### Crystals of space group P31m: matching a target band gap

Target: a band gap of 2.04 eV, within 0.08 eV. The candidates are 14 crystals of space group P31m. Their band gap is calculated one by one with PBEsol in the unnamed code.

Each candidate already has a calculated formation energy. The values are as follows.

```
candidate    formation energy (eV/atom)
In6AsN5                           0.043
Al5InSb6                         -0.107
In6PN5                            0.022
Zn5CdTe3Se3                      -0.503
Al6Sb3As2P                       -0.247
Fe3Co3NiPd2                       0.092
Mg3Zn2CdTe6                      -0.595
AlGa2In3As6                      -0.240
MgZn3Cd2O6                       -1.491
MgCd5SeS5                        -0.754
Al2GaAg3S6                       -0.634
Rb3As5O9                         -1.451
Cu6I3BrF2                        -0.356
MgZn2Cd3Te6                      -0.447
```

Earlier results cover crystals of space group P31m. In them, a smaller band gap usually accompanies a higher formation energy. That trend guides which candidate comes next.

First candidate: AlGa2In3As6. The calculation gives 0.00 eV.

This lies below the target. The search moves to a lower formation energy. The candidate is Rb3As5O9 (-1.451 eV/atom), and it gives 3.01 eV.

That is too high. The next candidate has a higher formation energy. It is MgCd5SeS5, with a formation energy of -0.754 eV/atom. It gives 1.29 eV.

No crystal was found. By the guiding rule, the formation energy should lie between -1.451 eV/atom and -0.754 eV/atom. None of the remaining candidates has a formation energy in that window. The nearest value was 1.29 eV, for MgCd5SeS5. The target was 2.04 eV.